**Finding a given maximum zone-centre phonon frequency without LO shift within crystals that contain palladium**

The aim is to find, among 12 crystals that contain palladium, one with a maximum zone-centre phonon frequency without LO shift of 214 cm⁻¹, within 10 cm⁻¹. Candidates are calculated one by one with PET-OMat-S in UPET 0.3.1.

The table lists the mean nearest-neighbour distance for each candidate, taken from earlier calculations.

| candidate | mean nearest-neighbour distance (Å) |
|---|---|
| LiPd (CsCl type) | 2.592 |
| Ti3NiPd4Si8 (Pm) | 2.433 |
| HfAlPd6 (P4/mmm) | 2.766 |
| Ni3Pd (Cu3Au type) | 2.570 |
| Ni2Pd2Si3Sn (Pm) | 2.374 |
| Mn2Ni3Pd3 (P4mm) | 2.569 |
| CoPdPtW (Pmmm) | 2.692 |
| Fe2NiPdB2 (Fmm2) | 2.188 |
| Cu5PdSn2 (Pmm2) | 2.660 |
| CaPd2P2 (I4/mmm) | 2.497 |
| Pd2PtRuSi8 (Pmm2) | 2.459 |
| MnFe2Ni5Pd4 (Pmmm) | 2.570 |

For crystals that contain palladium, earlier results show mean nearest-neighbour distance and maximum zone-centre phonon frequency without LO shift mostly moving in opposite directions. A larger mean nearest-neighbour distance therefore points to a lower maximum zone-centre phonon frequency without LO shift.

Candidate one is Ni3Pd, at 264 cm⁻¹. Above the target. Next is Cu5PdSn2, whose mean nearest-neighbour distance is larger at 2.660 Å, giving 207 cm⁻¹. The search ends here. This crystal meets the target of 214 cm⁻¹.